# Searching crystals of space group R-3 that contain oxygen for a target density

Which of 13 crystals of space group R-3 that contain oxygen has a density of 4.94 g/cm³, within 0.20 g/cm³? We calculate the density for one candidate at a time, with PBE in VASP 6.6.1. We already know the mean atomic mass for each candidate:

| candidate | mean atomic mass (u) |
|---|---|
| Ba2BiSbO6 | 70.14 |
| HfMoH2O6 | 37.24 |
| La2TiRuO6 | 52.28 |
| LiAsO3 | 25.97 |
| ScAlGa2O6 | 30.74 |
| Mn3SeO6 | 33.98 |
| Tl6SeO6 | 107.79 |
| SrSnB2O6 | 32.39 |
| Ba2CdB6O12 | 30.66 |
| HfSn3O8 | 55.22 |
| Li8TiO6 | 13.29 |
| Ti3SnO8 | 32.53 |
| LiBiO3 | 52.78 |

Earlier data on crystals of space group R-3 that contain oxygen show a trend. Those with a higher mean atomic mass mostly also have a higher density. We let this trend guide the search.

The first candidate is Ba2BiSbO6. Its density comes out as 7.21 g/cm³. Too high. HfMoH2O6 has a lower mean atomic mass, 37.24 u. Its result is 6.75 g/cm³. The result lies above the target. The next candidate needs a lower mean atomic mass. We take Li8TiO6 (13.29 u) and get 2.62 g/cm³. Fit a straight line to the last two results. The target sits at a mean atomic mass of about 26.74 u. LiAsO3, with 25.97 u, is the best match left and yields 4.30 g/cm³. We draw a straight line through the last two points. It predicts the target near a mean atomic mass of 30.80 u. The closest remaining candidate is ScAlGa2O6 (30.74 u). Its result is 4.99 g/cm³. This crystal fits the target of 4.94 g/cm³. We end the search here.